ScTlSe2 (R-3m): finding the right strain along [0001] under uniaxial stress for a target band gap

This search looks for the strain along [0001] under uniaxial stress that brings the band gap of ScTlSe2 (R-3m) to 0.849 eV (tolerance 0.010 eV). Calculations use r2SCAN in VASP 6.6.1. The available settings are limited to -3.6, -2.4, -1.2 and 0 %, and the answer must be sought among these.

The first run, at -2.4 %, gives 0.783 eV. Below target. A second run at -1.2 % should show the direction. It gives 0.853 eV.

This falls within the tolerance of the target, and the search ends after two runs. Between the runs, interpolation gives about -1.27 % for exactly 0.849 eV.